Using PBEsol in VASP 6.6.1, I searched for the pressure that brings the mean nearest-neighbour distance of VMnS2O2 (Pm) to 1.945 Å, within 0.002 Å. The settings are limited to 0, 4, 8 and 12 GPa, so any run has to use one of them.

The search began at 0 GPa, with a result of 1.986 Å. The current value is too high. Pressure usually brings the atoms closer together, so I chose 4 GPa as the next setting. It gave 1.960 Å.

Drawing a straight line through the last two results, I expected the target near 6.3 GPa. The closest setting I could use was 8 GPa, which gave 1.953 Å. A linear estimate from the last two runs points to about 12.6 GPa. I used 12 GPa, the closest available setting, and it gave 1.946 Å. Since this lies within the tolerance, no further runs were needed. The search took four runs in total.